# Locating a crystal with a set mean nearest-neighbour distance among crystals that contain oxygen

Calculations with PET-OMat-S in UPET 0.3.1 are made for one candidate at a time to find which of 12 crystals that contain oxygen has a mean nearest-neighbour distance of 2.096 Å to within 0.010 Å.

Values of mean atomic mass, available for all candidates, are given in the following table.

```
candidate	mean atomic mass (u)
SrNd4PbO8 (Amm2)	71.41
LiMn2CuO4 (P-1)	30.54
ZrO2 (C2/m)	41.07
HfTiO4 (P6_3)	48.39
MgZn3O4 (Pc)	35.56
HfSnO4 (I4_1md)	60.20
HfTiO4 (Pmmm)	48.39
SrCaNbFeO6 (F-43m)	37.24
Li2FeCoO4 (P2/m)	24.08
ZrSi3O8 (C2)	25.29
ZrHf2NbO8 (Amm2)	55.76
LaFeO3 (R-3c)	48.55
```

Earlier results for crystals that contain oxygen show that those with a higher mean atomic mass mostly have a larger mean nearest-neighbour distance. This guides the choice of candidates.

1. The first candidate is LiMn2CuO4. Its mean nearest-neighbour distance comes out as 1.848 Å.
2. The value falls short of the target. Next is LaFeO3, which has a higher mean atomic mass (48.55 u). Result: 2.104 Å.

The value agrees with 2.096 Å within tolerance, which identifies this crystal as the one being searched for.